Among 12 crystals of space group P3m1, we want one whose minimum direct gap is 0.73 eV, within 0.10 eV. The minimum direct gap comes from mBJ calculations in VASP, one crystal at a time. We did not relax the structures with the same method. The relaxation was done before, with r2SCAN.

Below is the mean atomic mass of each candidate. These values are already known.

| candidate | mean atomic mass (u) |
|---|---|
| MgCdHgSe3 | 95.70 |
| YScInN3 | 48.45 |
| Sc2InBN4 | 33.95 |
| AlGa4BN6 | 33.39 |
| SiC | 20.05 |
| Mg3TeSe2 | 59.74 |
| YScAlN3 | 33.81 |
| ZnPbS2 | 84.17 |
| YScGaN3 | 40.93 |
| Zn4SiGeO8 | 35.02 |
| AlIn2Sb3 | 103.65 |
| Al5BN6 | 19.15 |

We use a trend from earlier results. In crystals of space group P3m1, a higher mean atomic mass usually comes with a smaller minimum direct gap.

Candidate 1 is Al5BN6. We get a minimum direct gap of 5.18 eV. Too high. We move to a higher mean atomic mass and choose AlIn2Sb3, whose mean atomic mass is 103.65 u. The result is 0.74 eV. With 0.74 eV, AlIn2Sb3 meets the target. In total we made two runs.